This section reports on a search for the biaxial strain in the (10-10) plane at which LiTaO3 (R3c) attains an electronic permittivity of 4.579, with a tolerance of 0.004. All runs use r2SCAN in the unnamed plane-wave code. It should be noted that results can be obtained only at -1.6, -0.8, 0, +0.8 and +1.6 %.

The initial run was made at -1.6 % and produced 4.659. The first run used the setting at one end of the range, and its value came out too high. That leaves only the settings on one side, so -0.8 % is tried next. It gives 4.646. As the last step did not go far enough, though in the right direction, the next setting was 0 %. It produced 4.628. A linear estimate from the last two results places the target at about +2.18 %. The run was made at +1.6 %, the closest setting available, and yielded 4.578. This lies within the tolerance of the target, and the search is concluded after four runs.